Which biaxial strain in the (001) plane gives Ba2TiSnO6 (P4/mmm) a band gap of 1.97 eV, within 0.02 eV? Runs with PBE in VASP 6.6.1 settle this. Calculations can only be run at the following settings: -1.5, -0.75, 0, +0.75 and +1.5 %.

At 0 % the result is 2.08 eV. The value is above the target. With a single run the direction is unknown, so we try -1.5 %, which gives 2.29 eV.

A straight line through the last two runs reaches the target at about +0.79 %. The nearest available setting is +0.75 %, which gives 1.98 eV. Result: +0.75 % gives 1.98 eV, which meets the target. Three runs were needed in all.

The following table sets out each run in turn, in the order in which the calculations were made.

| strain (%) | band gap (eV) |
|---|---|
| 0 | 2.08 |
| -1.5 | 2.29 |
| 0.75 | 1.98 |